We set out to find which biaxial strain in the (001) plane gives Zn2SeS (P-4m2) a longitudinal speed of sound of 4.81 km/s, within 0.01 km/s, by calculating with PBEsol in Quantum ESPRESSO 7.5. The choice is limited, as the calculations can be carried out only at 0, +1.5, +3 and +4.5 %.

We begin at 0 %, which yields 4.85 km/s. The search began at an extreme setting, and the result came out too high. That leaves settings on one side only. Trying +3 % next gives 4.73 km/s. The linear estimate from the two latest runs is about +1.0 %. Running at +1.5 %, the nearest possible setting, gives 4.79 km/s. The target of 4.81 km/s falls in the gap between two neighbouring settings, 0 % and +1.5 %, and neither result is within the tolerance. The search therefore stops with +1.5 % as the closest, at 4.79 km/s. Drawing a straight line between the two results suggests the target would be met at about +1.0 %.